### Selecting from crystals of space group P-3m1 by formation energy

Aim of this series: pick out, from 12 crystals of space group P-3m1, a crystal with a formation energy of -1.4565 eV/atom within 0.1000 eV/atom, calculating one candidate at a time with LDA in VASP 6.6.1. Known from previous calculations, the volume per atom of the candidates was as follows.

| candidate | volume per atom (Å³) |
|---|---|
| Bi2SbTe3 | 30.743 |
| Ce2ZrSe6 | 24.322 |
| Ti4V2CN | 12.320 |
| ScAlCu2O4 | 10.952 |
| GaIn2AsP2 | 19.331 |
| Al3Ni2 | 13.154 |
| LaSc2BiO6 | 14.298 |
| AlInCu2O4 | 11.430 |
| Au2Ge2Te5 | 24.406 |
| NaNi2Au2P4 | 16.730 |
| ZnHgPt2Si4 | 17.282 |
| Zr3CN2 | 11.950 |

Guide for the choice: in earlier results for crystals of space group P-3m1, those with a larger volume per atom mostly also had a higher formation energy. First candidate: Bi2SbTe3. Its formation energy came out as -0.0533 eV/atom. Result too high. Moved to a smaller volume per atom with Ce2ZrSe6 (24.322 Å³): -1.4067 eV/atom. That matched the target of -1.4565 eV/atom within the tolerance, and the search among crystals stopped here.